Biaxial strain in the (001) plane as a control on the volume per atom of Ru2PS2Br (P2_1)

At which biaxial strain in the (001) plane does the volume per atom of Ru2PS2Br (P2_1) come to 16.984 Å³, within 0.030 Å³? Calculations with PET-MAD-S 1.6 in UPET 0.3.1 are used to answer this. Runs are possible at 0, +0.75, +1.5 and +2.25 % only, so the answer has to be one of these settings.

At +0.75 %, the first run yields 16.591 Å³. So far the result is too low, and because stretching a crystal usually gives it more volume, the search moves to +1.5 %. There the calculation gives 16.779 Å³.

Drawing a straight line through the last two results puts the target at about +2.32 %. Of the available settings, +2.25 % is nearest, and it gives 16.972 Å³. With this value inside the tolerance, the search stops after three runs.